Identification of a crystal with a specified band gap among crystals that contain zinc

The objective was a band gap of 2.436 eV, within 0.100 eV, from one of 11 crystals that contain zinc. Candidates were calculated one after another in VASP 6.6.1 with HSE06. Before these calculations, all structures were relaxed with PBE. The table below gives the known mean atomic mass for every candidate.

```
candidate,mean atomic mass (u)
MgZn7O8 (Pm),38.12
Li4Zn4As3P (P-43m),45.42
Zn3Hg5SeS7 (P3m1),93.91
MgZn3O4 (P-43m),35.56
ZnGeO3 (C2/c),37.20
Zn2Cd2Te3Se (Fmm2),102.17
ZnO (rock salt),40.69
Zn5Te3Se2 (I-4m2),86.76
Y2ZnO4 (R3m),43.88
Mg3ZnSe4 (Cmmm),56.77
ZnCd3TeSeS2 (Pm),84.16
```

For crystals that contain zinc, earlier results indicated that the band gap was mostly smaller where the mean atomic mass was higher. The search made use of this.

The search started with Zn2Cd2Te3Se, which gave 1.511 eV. To bring the value up, a lower mean atomic mass was needed. Zn5Te3Se2, at 86.76 u, was calculated and returned 1.855 eV. A straight line through the last two results put the target at a mean atomic mass of about 60.73 u. Of the remaining candidates, Mg3ZnSe4 came nearest (56.77 u) and gave 1.288 eV. Mg3ZnSe4 did not follow the rule of thumb: its result moved away from the target. The mean atomic mass alone was therefore not decisive, and further candidates were calculated. Since the value fell short of the target, MgZn3O4 was chosen for its lower mean atomic mass of 35.56 u. The result was 2.928 eV. By linear estimate, the target corresponded to a mean atomic mass of about 41.92 u. ZnO was the closest remaining match at 40.69 u and gave 2.433 eV. This crystal satisfied the criterion, and the search was closed.